## Tuning the volume per atom of SiGeN2O (Cc) by pressure

To find the pressure at which the volume per atom of SiGeN2O (Cc) comes to 12.3 Å³ within 0.1 Å³, we ran PBE calculations in VASP. Only the settings 0, 2, 4 and 6 GPa were available for the runs.

The search began at 0 GPa. The result was 13.2 Å³.

Because pressure lowers the volume per atom and the last result was too high, the next setting followed directly: 2 GPa. Its run gave 12.9 Å³.

From a linear estimate through the last two runs, the target lay at about 6.0 GPa. We ran the nearest available setting, 6 GPa, and got 12.3 Å³.

It lay within the tolerance, and the search stopped there.